Using PBE in GPAW, we calculate the electron affinity of 10 films with (100) faces that contain oxygen one after the other until one of them comes within 0.20 eV of 1.37 eV. The candidates and their band gap, as known from earlier calculations, are these:

```
candidate        crystal structure    film  band gap (eV)
InBiO3(100)                   Pnma   9.1 Å           1.83
MgZnO2(100)                   Ama2   8.2 Å           1.89
YCrO3(100)                    Pnma   5.6 Å           0.59
HfO2(100)                 P4_2/nmc  16.2 Å           3.74
TiSiO4(100)                   Cmmm  15.7 Å           0.94
KLaTi2O6(100)                I-42m   5.5 Å           3.04
TeO3(100)                     Pnma  10.6 Å           0.50
BaSrZrHfO6(100)                I-4   5.9 Å           3.49
LaTi2TaO8(100)               I-4m2  10.6 Å           2.71
Mg5CdO6(100)                  C2/m   9.2 Å           1.02
```

In films with (100) faces that contain oxygen, as earlier results show, the electron affinity mostly decreases as the band gap becomes larger. This served as our guide in the search.

We start with LaTi2TaO8(100), which gives 3.99 eV. Since the value is too high, the next choice is BaSrZrHfO6(100), with a larger band gap of 3.49 eV. Its result is 1.43 eV. This is within the tolerance of the target value, so this crystal is the one we wanted and no further candidates need to be checked.